Which of 13 crystals of space group P-3m1 has an elastic constant C33 of 508.5 GPa, within 20.0 GPa? We calculate the elastic constant C33 for one candidate at a time with MACE-MPA-0 in MACE 0.3.16.

From earlier calculations, we have the following values of volume per atom for the candidates.

```
candidate   volume per atom (Å³)
CoNiS2                     13.08
ScGa3Cu4O8                 11.96
Au3PdSn4                   22.97
CrAuTe2                    24.00
TiTaC                      13.43
Zr3C2N                     12.84
K3IBr2                     40.55
Pb6SeS5                    27.74
LuSc2N3                    12.15
Ba3ZrRu2O9                 14.01
Ti8Al2C3N3                 11.72
VMoSe2                     16.38
ZrMoN2                     11.40
```

For crystals of space group P-3m1, a larger volume per atom has mostly gone along with a lower elastic constant C33 in earlier results. That trend guides which candidate to try.

The search opens with Ti8Al2C3N3, and its elastic constant C33 is 308.6 GPa.

Since the result is below the target, the next candidate should have a smaller volume per atom. We pick ZrMoN2 (11.40 Å³), which gives 501.2 GPa.

That settles it: this is the crystal the search set out to find.